**Search among single layers that contain bromine for a given band gap**

Task: among 10 single layers that contain bromine, find one with a band gap of 3.105 eV ± 0.070 eV. Candidates are calculated one by one with r2SCAN in VASP 6.6.1. For reference, the mean nearest-neighbour distance of each candidate, known from previous calculations, is tabulated here.

| candidate | mean nearest-neighbour distance (Å) |
|---|---|
| Bi2Br3Cl3 | 2.781 |
| Ag2IBr | 2.783 |
| Cd2I2BrCl | 2.811 |
| CdGeBr6 | 2.537 |
| GeBr2 | 2.823 |
| PbIBr | 3.116 |
| Bi2BrCl5 | 2.746 |
| ZnGeBr6 | 2.512 |
| HgGeBr6 | 2.542 |
| Hf2BrN2Cl | 2.345 |

The selection was guided by earlier results for single layers that contain bromine, according to which those with a larger mean nearest-neighbour distance mostly have a larger band gap.

1. Starting with CdGeBr6, a band gap of 1.917 eV is obtained.
2. This is too low, so a crystal with a larger mean nearest-neighbour distance is taken next: GeBr2, with 2.823 Å. It gives 2.662 eV.
3. The value falls short of the target. A larger mean nearest-neighbour distance is chosen, that of PbIBr (3.116 Å), giving 3.122 eV.

This matches the target within the tolerance, and the search ends with this crystal.